Screening crystals that contain tellurium by Young's modulus

In this exercise, the Young's modulus of 11 crystals that contain tellurium is calculated one at a time with SevenNet-0+D3(BJ) in SevenNet 0.13.0 until one comes within 1 GPa of 31 GPa. Known from earlier calculations, the formation energy of each candidate is given in the following table.

| candidate | structure | formation energy (eV/atom) |
|---|---|---|
| Mo4Te3Se5 | Pm | −0.5830 |
| BiSbTeSe2 | P2/m | −0.2901 |
| InCdAsTe | R3m | −0.2284 |
| CdTe | wurtzite | −0.3629 |
| Mn2Cd2Te3Se | Cm | −0.2721 |
| BiSbTeSe2 | R-3m | −0.2890 |
| W4Te3Se5 | P3m1 | −0.4388 |
| GaIn3TeSe3 | Cm | −0.4554 |
| InCdBiTe | R3m | −0.1313 |
| Sc2Sb2Te5Se | R3m | −0.7498 |
| Zn2BeCdTe2Se2 | Cmm2 | −0.4840 |

Earlier results for crystals that contain tellurium show that those with a higher formation energy mostly have a lower Young's modulus, and this guides the choice.

Starting with W4Te3Se5, the result is 48 GPa.

That is too high, so the next candidate should have a higher formation energy: InCdBiTe, with −0.1313 eV/atom. It gives 23 GPa.

Drawing a straight line through the last two results gives a formation energy of about −0.2297 eV/atom. The closest remaining candidate is InCdAsTe, at −0.2284 eV/atom, which gives 31 GPa.

Since the result lies within the tolerance, the search is over and this crystal is the one sought.